Using UPET 0.3.1 with PET-OMat-S, we look for the biaxial strain in the (100) plane at which the volume per atom of Ca2ZnGe3H2 (Pm) comes to 17.825 Å³, to within 0.020 Å³. At settings other than -0.8, 0, +0.8 and +1.6 %, no runs can be done.

First run: +0.8 %, giving 17.947 Å³. Next is -0.8 %, chosen because stretching a crystal usually gives it more volume and the value so far is too high. It gives 17.671 Å³. From the last two results, a straight line suggests roughly +0.09 %. The nearest choice is 0 %, which gives 17.823 Å³. This falls within the tolerance, so the search for 17.825 Å³ ends with three runs.